Tuning the band gap of ZnBeTeS (Cm) through the biaxial strain in the (001) plane

We search for the biaxial strain in the (001) plane that gives ZnBeTeS (Cm) a band gap of 2.194 eV within 0.008 eV. The band gap is calculated with r2SCAN in VASP. Only the settings -1.6, -0.8, 0, +0.8 and +1.6 % are available for calculation.

The first run, at 0 %, gives 2.121 eV. The value is too low. The direction is not yet known, so a further run is made at -0.8 %. It yields 1.977 eV.

The result moved away from the target. A run on the other side, at +0.8 %, gives 2.192 eV. This result matches the target of 2.194 eV within the tolerance. The search ends here, after three runs.